Aim: among 15 films with (0001) faces, find one with a work function of 3.204 eV (tolerance 0.060 eV). Each candidate is calculated in turn with r2SCAN, using VASP 6.6.1.

From previous calculations, the mean nearest-neighbour distance of each candidate is as follows.

\begin{tabular}{lrrr}
\hline
candidate & crystal structure & film & mean nearest-neighbour distance (Å) \\
\hline
Mg2PtSn(0001) & P6\_3/mmc & 8.4 Å & 2.712 \\
In(0001) & hcp & 15.8 Å & 3.293 \\
Ti(0001) & hcp & 16.2 Å & 2.790 \\
Zr3Al(0001) & P6\_3/mmc & 7.5 Å & 2.993 \\
HfTi3(0001) & P6\_3/mmc & 4.7 Å & 2.684 \\
TiNi3(0001) & P6\_3/mmc & 6.2 Å & 2.478 \\
Zr(0001) & P6/mmm & 11.4 Å & 2.990 \\
Al(0001) & P6\_3/mmc & 4.7 Å & 2.808 \\
TaGe2(0001) & P6\_222 & 6.7 Å & 2.626 \\
Ti3Pb(0001) & P6\_3/mmc & 9.5 Å & 2.819 \\
Bi(0001) & R-3m & 7.8 Å & 3.074 \\
Ni3Sn(0001) & P6\_3/mmc & 4.2 Å & 2.473 \\
Al4CoIr2(0001) & R-3m & 19.9 Å & 2.491 \\
Te(0001) & P3\_121 & 9.9 Å & 2.775 \\
ZnAg3(0001) & P6\_3/mmc & 11.6 Å & 2.834 \\
\hline
\end{tabular}

In earlier results for films with (0001) faces, a smaller work function was mostly found together with a larger mean nearest-neighbour distance. This steers the choice.

Started with HfTi3(0001). Its work function comes out at 4.025 eV. Since the last result is too high, tried Zr(0001) (a larger mean nearest-neighbour distance, 2.990 Å) and got 3.223 eV. This is the crystal sought (target 3.204 eV). Search stopped after two runs.